The aim was to find the biaxial strain in the (100) plane at which the density of Al3CoNi (Imm2) reached 5.000 g/cm³, within 0.006 g/cm³. This was answered with PET-OMat-S calculations in UPET 0.3.1. Runs were possible only at the following settings: -1, -0.5, 0, +0.5 and +1 %.

At +1 %, the first run gave 4.887 g/cm³.

The result up to this point was too low, and stretching a crystal usually lowers its density. The search therefore went on with 0 %, which gave 4.945 g/cm³.

A linear estimate from the last two runs put the target at about -0.95 %. The run was made at -1 %, the nearest available, and gave 5.001 g/cm³.

This was close enough to 5.000 g/cm³, and the search was closed after three runs.